Among 8 crystals of space group Imm2, we looked for one with a maximum zone-centre phonon frequency without LO shift of 326.49 cm⁻¹, within 20.00 cm⁻¹. The maximum zone-centre phonon frequency without LO shift was calculated with PBEsol in the unnamed plane-wave code, candidate by candidate.

Earlier calculations gave the bulk modulus of each candidate. The table lists them.

| candidate | bulk modulus (GPa) |
|---|---|
| GaIn2As3 | 59.38 |
| GaIn2P3 | 71.93 |
| Ag2GeTeS2 | 58.54 |
| Cu2GeTe3 | 58.44 |
| HfTa2Nb2C5 | 314.59 |
| Al3AsP2 | 81.85 |
| GaIn2N3 | 149.56 |
| GaIn2Sb3 | 45.29 |

Earlier results for crystals of space group Imm2 showed a pattern. Those with a higher bulk modulus mostly had a higher maximum zone-centre phonon frequency without LO shift. This guided the choice. The search began with GaIn2As3, which gave 247.65 cm⁻¹. Too low. The next candidate needed a higher bulk modulus. Al3AsP2 had 81.85 GPa and gave 431.41 cm⁻¹. From the last two results, a straight line pointed to a bulk modulus near 69.02 GPa. We took GaIn2P3, whose bulk modulus was 71.93 GPa. It gave 361.17 cm⁻¹. The search ended without a match. The results so far and the search rule put the wanted bulk modulus between 59.38 GPa and 71.93 GPa. No untried candidate lay in that range. The closest result was that of GaIn2P3, at 361.17 cm⁻¹.